# Tuning the volume per atom of TiPt2SnS8 (C2/m) by biaxial strain in the (001) plane

Target: a volume per atom of 22.376 Å³ for TiPt2SnS8 (C2/m), with a tolerance of 0.060 Å³. The setting to vary is the biaxial strain in the (001) plane, and the calculations use PBE in VASP. We can only run the calculations at 0, +1.2, +2.4 and +3.6 %.

The first run, at 0 %, gives 21.598 Å³. Because stretching a crystal usually gives it more volume and the current value is too low, the next setting to try is +1.2 %. This yields 21.988 Å³.

A straight line through the last two runs reaches the target at about +2.4 %. The nearest available setting is +2.4 %, which gives 22.380 Å³. This is close enough to 22.376 Å³: 22.380 Å³ at +2.4 %, found in three runs.